## How the pressure can be chosen to give Al2Cu (I4/mmm) a set lattice parameter a

Our aim is to find the pressure at which Al2Cu (I4/mmm) has a lattice parameter a of 2.740 Å, within 0.004 Å. To this end we carry out a series of PBEsol calculations in VASP. In answering this, we are restricted to the settings at which a run can be made, namely 0, 3, 6, 9 and 12 GPa.

We begin at 0 GPa, where the calculation yields 2.762 Å. So far the result is too high. Physics tells us that pressure usually shortens the lattice parameters, and following that hint we move to 6 GPa, where the value comes out at 2.717 Å. Fitting a straight line to the last two points, we expect the target at about 2.9 GPa, so the next run is at 3 GPa, the nearest available setting. It yields 2.738 Å. Since this is within the tolerance of the target, the search ends at this point.